The task: find the share of Na replaced by Cu that gives Na3CaYS4 (P-43m) a mean nearest-neighbour distance of 2.7010 Å, within 0.0090 Å. We calculate with r2SCAN in VASP 6.6.1. The runs exist for 0, 33.3, 66.7 and 100 %, and for no other settings.

Run one uses 33.3 % and yields 2.5576 Å. This is below the target. We do not yet know the direction, so a second run at 100 % follows. It yields 2.5179 Å. This moves away from the target. So the next run uses 0 %, in the opposite direction. It yields 2.6976 Å. We are within the tolerance now, and the search stops after three runs.